# Adjusting the strain along [100] under uniaxial stress to obtain a chosen density for Ga2AsP (Cm)

To find the strain along [100] under uniaxial stress at which Ga2AsP (Cm) has a density of 4.704 g/cm³, within 0.005 g/cm³, a series of WC calculations was run in SIESTA 5.4.2. Runs can be performed at -1.5, 0, +1.5 and +3 %, and at no settings in between.

A first calculation at 0 % returns 4.670 g/cm³. At this point the result is too low. It is known that stretching a crystal usually lowers its density. This points the search toward -1.5 %, where the value is 4.707 g/cm³. This is within the tolerance of the target, so the search ends here. By interpolation between the results, a value of exactly 4.704 g/cm³ corresponds to about -1.38 %.